This section searches for the strain along [100] under uniaxial stress that gives In3SbSe4S2 (Cm) a volume per atom of 25.55 Å³, with a tolerance of 0.01 Å³. All runs use PET-MAD-S 1.6+D3(BJ), as implemented in UPET. The available settings are limited to 0, +0.5, +1 and +1.5 %.

The first run, at 0 %, gives 25.30 Å³.

It is known that stretching a crystal usually gives it more volume. With the value so far too low, the search moves to +0.5 %, which yields 25.39 Å³.

From a linear estimate through the last two points, the target lies at about +1.39 %. The run at the nearest available setting, +1.5 %, gives 25.55 Å³.

This run is within the tolerance, and the search concludes after three runs.